Using PBEsol in Quantum ESPRESSO, I searched for the strain along [100] under uniaxial stress at which the volume per atom of VTe (Cmcm) equals 20.77 Å³, within a tolerance of 0.01 Å³. Please keep in mind that the runs are restricted to -1.2, 0, +1.2 and +2.4 %.

I began at −1.2 %, which gave 20.67 Å³.

With the result too low, I relied on the fact that stretching a crystal usually gives it more volume. That points towards +1.2 %, which gave 20.77 Å³.

With this result the target is met within the tolerance, after two runs.